Among 14 films with (100) faces that contain tungsten, one with a work function of 3.890 eV is sought. The tolerance is 0.040 eV. Calculations run one by one with the unnamed plane-wave code and PBEsol. Earlier calculations give the mean nearest-neighbour distance of each candidate. The table lists these values.

| candidate | crystal structure | film | mean nearest-neighbour distance (Å) |
|---|---|---|---|
| VWN2(100) | Imm2 | 9.8 Å | 2.0524 |
| W3Si5Ge(100) | Fmm2 | 6.8 Å | 2.5300 |
| W2MoSi6(100) | C2/m | 7.8 Å | 2.5340 |
| TiW2(100) | Fmmm | 6.3 Å | 2.5993 |
| TaW(100) | Cmmm | 4.8 Å | 2.6470 |
| TiWO4(100) | I-4m2 | 3.9 Å | 1.8476 |
| Nb5W2(100) | I4/mmm | 8.0 Å | 2.6878 |
| Ta5Re2W5Mo3(100) | – | 8 Å, Re at the surface | 2.5996 |
| Ta3WMo(100) | – | 7 Å, Mo at the surface | 2.6360 |
| Ta3W5Mo2(100) | – | 8 Å, Mo at the surface | 2.6624 |
| WSiO4(100) | Cmmm | 9.5 Å | 1.8206 |
| Ta3NbW5(100) | – | 10 Å, Ta at the surface | 2.6927 |
| Ta8W(100) | I4/mmm | 4.9 Å | 2.6972 |
| WGe2(100) | I4/mmm | 8.3 Å | 2.6272 |

The choice of candidate follows a rule for films with (100) faces that contain tungsten. In earlier results, a larger mean nearest-neighbour distance mostly came with a smaller work function. The first candidate is TiWO4(100). Its work function comes out as 4.009 eV. The target is lower. Hence VWN2(100) is tried, whose mean nearest-neighbour distance is larger at 2.0524 Å. Its value is 4.479 eV. The step to VWN2(100) went the wrong way. The rule of thumb does not always hold. The mean nearest-neighbour distance is one factor among others. Since the last result exceeded the target, W2MoSi6(100) was tried next, as its mean nearest-neighbour distance of 2.5340 Å was larger. It gave 4.536 eV. The result for W2MoSi6(100) moved away from the target. This runs against the rule of thumb. So the mean nearest-neighbour distance is not all that counts. The search goes on. Since the value lies above the target, I choose a crystal with a larger mean nearest-neighbour distance. This is Ta8W(100) (2.6972 Å), which gives 3.817 eV. The last two results, joined by a straight line, suggest a mean nearest-neighbour distance of about 2.6806 Å. Among those left, Nb5W2(100) (2.6878 Å) is closest, and it gives 3.870 eV. This crystal meets the target of 3.890 eV. The search ends here.